## Looking through crystals that contain boron for a set value of band gap

Runs with r2SCAN in the unnamed code are made on 15 crystals that contain boron, one candidate at a time, to find one with a band gap of 1.48 eV to within 0.10 eV. The mean atomic mass is available for all the candidates, as follows.

```
candidate        structure  mean atomic mass (u)
ZnAlIr4B4             C2/m                  90.4
InBN2                 P3m1                  38.4
GaBP2                   Cm                  35.6
AlGa3B2P6               Cm                  37.0
Sc3Al3Ga5BN12         P31m                  31.0
Zr2Pt3Ir3B2           P4mm                 136.6
Ta2BP                 R-3m                 100.9
BP             zinc blende                  20.9
AlB5As2P4               Cm                  29.6
Ga2BP3              Cmc2_1                  40.5
HfNbB4              P6/mmm                  52.4
AlBN2                  R3m                  16.5
Mo6BC3                Amm2                  62.3
AlGaBSb3              Imm2                  78.8
CuBSe2               I-42d                  58.1
```

Among crystals that contain boron, a higher mean atomic mass has mostly gone with a smaller band gap in earlier results. The search uses this as a guide. The first candidate is ZnAlIr4B4, and its band gap comes out as 0.00 eV. That is too low, so a crystal with a lower mean atomic mass is next: HfNbB4, whose mean atomic mass is 52.4 u. It gives 0.00 eV. The value falls short, so we pick AlBN2, with a lower mean atomic mass of 16.5 u. Result: 3.78 eV. On a straight line through the last two results, the target would lie at a mean atomic mass of roughly 38.3 u. Among the remaining candidates InBN2 comes closest, with 38.4 u. It gives 0.00 eV. A straight line through the last two results puts the target at a mean atomic mass of about 29.8 u. Of those left, AlB5As2P4 (29.6 u) is nearest, and it gives 0.99 eV. By a linear estimate the target sits at a mean atomic mass of about 25.2 u, so the next candidate is BP, with 20.9 u, the nearest of those left. Result: 1.41 eV. This crystal is the one sought, and the search ends.